Finding the biaxial strain in the (010) plane that gives KBa4Sb3O (I4/mcm) a set mean nearest-neighbour distance

Which biaxial strain in the (010) plane gives KBa4Sb3O (I4/mcm) a mean nearest-neighbour distance of 2.8566 Å, within 0.0010 Å? Each run is a PBE calculation in the unnamed plane-wave code. Runs are limited to -2.25, -1.5, -0.75 and 0 %.

The first run, at 0 %, gives 2.8772 Å.
Current value: too high. It is known that stretching a crystal usually moves its atoms apart. This points to -1.5 % as the next setting, and it gives 2.8632 Å.
A straight line through the last two runs reaches the target at about -2.21 %. Nearest available setting: -2.25 %, giving 2.8562 Å.
That lies close enough to the target of 2.8566 Å, and the search stops here after three runs.